You want to know which of 16 crystals of three elements comes to an elastic constant C11 of 300 GPa, give or take 10 GPa. I work through them one at a time with PET-OMat-S in UPET.

Earlier calculations give the mean nearest-neighbour distance for each candidate, listed below.

| candidate | structure | mean nearest-neighbour distance (Å) |
|---|---|---|
| MgZn3Se4 | P-4m2 | 2.503 |
| Hf2AlN | P6_3/mmc | 2.422 |
| LaTlSe2 | R-3m | 3.121 |
| YInN2 | P-3m1 | 2.399 |
| HfTi2N3 | P-3m1 | 2.168 |
| PbSnS3 | R3m | 2.644 |
| Li4SeS | R-3m | 2.498 |
| VWN2 | P6_3/mmc | 2.104 |
| Co2NiIr | P4/mmm | 2.515 |
| TiSi3C4 | P-4m2 | 1.917 |
| TaNbGe | I4/mmm | 2.677 |
| Cr3Al4C6 | R-3m | 2.003 |
| FeCo6Sb | P4/mmm | 2.487 |
| Al4Co3Rh | Im-3m | 2.509 |
| Ga7Sb3P4 | R3m | 2.457 |
| Ba2CuS3 | P-6 | 2.495 |

I let earlier results for crystals of three elements guide the choice. In those, the elastic constant C11 is mostly lower where the mean nearest-neighbour distance is larger.

My first calculation is for LaTlSe2 and gives 62 GPa.

Since the result lies below the target, I pick TaNbGe, whose mean nearest-neighbour distance is smaller at 2.677 Å. It gives 188 GPa.

The linear estimate from the last two results points to a mean nearest-neighbour distance of about 2.282 Å. HfTi2N3 is nearest among those left, with 2.168 Å, and comes out at 434 GPa.

A straight line through the last two results puts the target at a mean nearest-neighbour distance of about 2.445 Å. Of the crystals left, Ga7Sb3P4 comes nearest (2.457 Å), and it gives 105 GPa.

From the last two results, a straight line gives about 2.286 Å for the mean nearest-neighbour distance. I take YInN2 (2.399 Å), the nearest candidate left, and get 296 GPa.

It falls within the tolerance, so this crystal is the one, found after five runs.